The aim is to find which of 11 films with (11-20) faces has an electron affinity of 2.09 eV, within 0.07 eV. The electron affinity is calculated for one candidate at a time with HSE06 in VASP. The calculations use geometries relaxed earlier with PBEsol.

The table lists the band gap of each candidate, taken from earlier calculations.

```json
[
  {"candidate": "Gd2O3(11-20)", "crystal structure": "–", "film": "7 Å, Gd at the surface", "band gap (eV)": 3.655},
  {"candidate": "YAl2InN4(11-20)", "crystal structure": "R3m", "film": "7.8 Å", "band gap (eV)": 1.748},
  {"candidate": "GaAlAs2(11-20)", "crystal structure": "P3m1", "film": "4.0 Å", "band gap (eV)": 2.628},
  {"candidate": "MgGeN2(11-20)", "crystal structure": "P3m1", "film": "4.8 Å", "band gap (eV)": 1.990},
  {"candidate": "In3SbP2(11-20)", "crystal structure": "P3m1", "film": "4.3 Å", "band gap (eV)": 2.223},
  {"candidate": "MgTiIn2N4(11-20)", "crystal structure": "P-6m2", "film": "8.8 Å", "band gap (eV)": 1.223},
  {"candidate": "AlBN2(11-20)", "crystal structure": "P3m1", "film": "8.6 Å", "band gap (eV)": 3.843},
  {"candidate": "AlBP2(11-20)", "crystal structure": "R3m", "film": "5.3 Å", "band gap (eV)": 1.073},
  {"candidate": "VGaC2(11-20)", "crystal structure": "P6_3mc", "film": "8.2 Å", "band gap (eV)": 1.088},
  {"candidate": "ScGa2InN4(11-20)", "crystal structure": "P3m1", "film": "8.4 Å", "band gap (eV)": 2.397},
  {"candidate": "ZnSiCS(11-20)", "crystal structure": "R3m", "film": "9.9 Å", "band gap (eV)": 1.898}
]
```

The candidates are films with (11-20) faces. For such films with (11-20) faces, earlier results link a larger band gap with a smaller electron affinity in most cases. The choice relies on this link.

The search starts with AlBP2(11-20), which gives 3.73 eV.

Above target. Next is GaAlAs2(11-20), chosen for its larger band gap (2.628 eV), with the result 3.46 eV.

The value exceeds the target, so the search moves to a larger band gap. AlBN2(11-20), at 3.843 eV, gives 2.08 eV.

The result matches the target of 2.09 eV within the tolerance, so this crystal is the one sought.